This section determines the pressure for which ZrHf2SiO8 (Cm) attains a volume per atom of 11.8 Å³, to within 0.1 Å³, using PBE calculations in VASP 6.6.1. It should be kept in mind that the runs are restricted to the settings 0, 2.5, 5, 7.5 and 10 GPa.

The initial run is made at 0 GPa and gives 13.0 Å³. So far the value is too high. Since pressure lowers the volume per atom, the next setting should lie on the side that corrects this, and 2.5 GPa was chosen. It gave 12.4 Å³. A straight line through the last two results reaches the target at about 5.0 GPa. The nearest available setting is 5 GPa, which gives 12.1 Å³. By a linear estimate from the two most recent runs, the target lies at about 7.5 GPa. The calculation at the nearest available setting, 7.5 GPa, gives 11.8 Å³. With this result the target of 11.8 Å³ is met within the tolerance, and the search ends.

The runs discussed so far are summarised in the table below, which keeps the order in which they were performed.

| pressure (GPa) | volume per atom (Å³) |
|---|---|
| 0 | 13.0 |
| 2.5 | 12.4 |
| 5 | 12.1 |
| 7.5 | 11.8 |